This workflow searches 13 crystals of three elements for one whose volume per atom equals 12.976 Å³ to within 0.600 Å³, calculating candidates one after another with PET-OMat-S in UPET. The table below gives the mean atomic mass of each candidate, which is available before the search begins.

<table>
<tr><th>candidate</th><th>structure</th><th>mean atomic mass (u)</th></tr>
<tr><td>MnGa4Ir3</td><td>Im-3m</td><td>113.8</td></tr>
<tr><td>NbMo3N4</td><td>P4/mmm</td><td>54.6</td></tr>
<tr><td>TiSi3C4</td><td>P3m1</td><td>22.5</td></tr>
<tr><td>TiZnSn</td><td>P6_3/mmc</td><td>77.3</td></tr>
<tr><td>Ni4HCl</td><td>P2/m</td><td>45.2</td></tr>
<tr><td>In3CoNi2</td><td>Cmmm</td><td>86.8</td></tr>
<tr><td>AgBiSe2</td><td>I4_1/amd</td><td>118.7</td></tr>
<tr><td>Ta2GaFe3</td><td>P6_3/mmc</td><td>99.9</td></tr>
<tr><td>TlFe3Se3</td><td>P6_3/m</td><td>87.0</td></tr>
<tr><td>ScAgS2</td><td>R3m</td><td>54.2</td></tr>
<tr><td>BiAsSe4</td><td>Cm</td><td>100.0</td></tr>
<tr><td>LaAuSn</td><td>P6_3mc</td><td>151.5</td></tr>
<tr><td>WSiO5</td><td>Pm</td><td>41.7</td></tr>
</table>

In earlier results for crystals of three elements, crystals whose mean atomic mass is higher mostly have a volume per atom that is larger, which serves as a guide for the selection.

The first candidate is AgBiSe2, whose volume per atom comes out as 25.430 Å³. This is too high, so the next candidate should have a lower mean atomic mass. The choice is WSiO5, whose mean atomic mass is 41.7 u, and it gives 14.123 Å³. Since the result lies above the target, a crystal with a lower mean atomic mass is taken next: TiSi3C4, at 22.5 u, which gives 11.191 Å³. With the results in hand, the search comes to an end without a crystal that fits. Both the guiding rule and the values so far indicate a mean atomic mass between 22.5 u and 41.7 u for the wanted crystal, but the untried candidates all fall outside that range. The best approach to 12.976 Å³ was WSiO5's, at 14.123 Å³.